Screening crystals that contain mercury by volume per atom

I look for a volume per atom of 32.9 Å³, within 0.6 Å³, among 11 crystals that contain mercury. Each candidate is calculated separately with revPBE+D3(BJ) in CP2K. The table gives the known mean atomic mass of every candidate.

| candidate | structure | mean atomic mass (u) |
|---|---|---|
| HgTe | zinc blende | 164.09 |
| Hg3Pb5Se4S4 | R3m | 130.12 |
| HgSe | wurtzite | 139.78 |
| Hg5TeSe4 | I-4m2 | 144.64 |
| ZnCd3Hg2Se5S | P3m1 | 102.56 |
| MgHgS2 | P4/mmm | 72.25 |
| SrHgPBr | Pmm2 | 99.77 |
| HgZnTe2 | P-4m2 | 130.29 |
| ZnCdHg2Te4 | I-42m | 136.17 |
| HgCdTe2 | P-4m2 | 142.05 |
| SrHg2SnO5 | P3m1 | 76.39 |

My choice follows earlier results for crystals that contain mercury, in which the volume per atom is mostly larger where the mean atomic mass is higher.

I begin with HgCdTe2 and get a volume per atom of 34.6 Å³.

That is above the target. Next is HgZnTe2, with a lower mean atomic mass of 130.29 u. Result: 31.2 Å³.

Linear estimate: the target lies near a mean atomic mass of 136.17 u. The closest remaining candidate is ZnCdHg2Te4 (136.17 u), which gives 32.9 Å³.

This is the crystal I was looking for.